At which strain along [0001] under uniaxial stress does the mean nearest-neighbour distance of Al5BN6 (R3) reach 1.767 Å, to within 0.001 Å? Calculations with PBEsol in VASP are used to find out. Calculations can be run only at the following settings: -1.2, 0, +1.2 and +2.4 %.

We begin at 0 %, which gives 1.760 Å. So far the result is too low. Given that stretching a crystal usually moves its atoms apart, the setting on the side indicated is +1.2 %, and it yields 1.763 Å. A linear estimate from the last two runs puts the target at roughly +2.8 %. We therefore run at +2.4 %, the closest available setting, and obtain 1.767 Å. The value lies inside the tolerance, so the search finishes with three runs.

The following table summarises each run in turn, in the order in which the calculations were done.

<table>
<tr><th>strain (%)</th><th>mean nearest-neighbour distance (Å)</th></tr>
<tr><td>0</td><td>1.760</td></tr>
<tr><td>1.2</td><td>1.763</td></tr>
<tr><td>2.4</td><td>1.767</td></tr>
</table>